### Selecting one of the crystals that contain sulfur by its density

The question was which of 13 crystals that contain sulfur had a density of 5.857 g/cm³, within 0.200 g/cm³. The density was calculated with PBE in VASP, one candidate at a time.

The values of the mean atomic mass, known in advance for each candidate, are collected below.

```
candidate	structure	mean atomic mass (u)
In4Te3S	Cmmm	109.3
HfVS4	Pc	59.6
Li4GeS2O2	Cmcm	21.8
Tl9Sb2AsS9	P3m1	116.5
Zn3Hg3Pb2S8	P3m1	91.8
KMg2AsS	I-4m2	38.9
Li2TiCu2S4	I-42m	35.2
Zn3Se2S	Cmcm	64.4
ZrHf2S6	P-3m1	71.2
KSbSO2	P4mm	45.0
YTlS2	R-3m	89.4
Mg5Zn3SeS7	P3m1	38.8
CdPb2S3	P-3m1	103.8
```

For crystals that contain sulfur, earlier work had found that the density tended to be higher when the mean atomic mass was higher. This served as a guide in choosing candidates.

Starting with Li4GeS2O2, the calculation gave 2.535 g/cm³.

This was too low, so a crystal with a higher mean atomic mass was taken next: YTlS2, whose mean atomic mass was 89.4 u. It gave 5.600 g/cm³.

A linear estimate from the last two results placed the target near a mean atomic mass of 95.1 u. The closest remaining candidate was Zn3Hg3Pb2S8, with 91.8 u, which gave 5.838 g/cm³.

The crystal examined last was accordingly the one being looked for.